For BN (wurtzite), I want the strain along [11-20] under uniaxial stress that puts the minimum direct gap at 10.22 eV, within 0.02 eV. The runs use G0W0@PBE in ABINIT. Before these calculations, the structures were relaxed with PBEsol. I can give results for 0, +1, +2 and +3 % only, since these are the settings at which runs are possible.

My first run is at +3 % and yields 9.81 eV. The first run uses the setting at one end of the range and gives a value that is too low. Only settings on one side remain, so +1 % comes next. It gives 10.11 eV.

From a straight line through the last two points, the target should lie at about +0.3 %. The closest setting I can use is 0 %, and it gives 10.22 eV. With this, the search is done. The result is within the tolerance, and it took three runs.